Locating the biaxial strain in the (010) plane at which Si3GeO8 (C2/m) reaches a set band gap

For Si3GeO8 (C2/m), we look for the biaxial strain in the (010) plane at which the band gap equals 3.41 eV to within 0.01 eV. Each run uses PBE in Quantum ESPRESSO. The setting can take the values -1, 0, +1 and +2 %, and runs at intermediate settings are not possible.

We start at +1 % and obtain 3.49 eV. The first value is too high, and one point gives no direction. The run at 0 % returns 3.59 eV. From the last two runs, a linear estimate gives +1.8 %. At +2 %, the closest available setting, the result is 3.41 eV. This is within the tolerance, so the search stops here.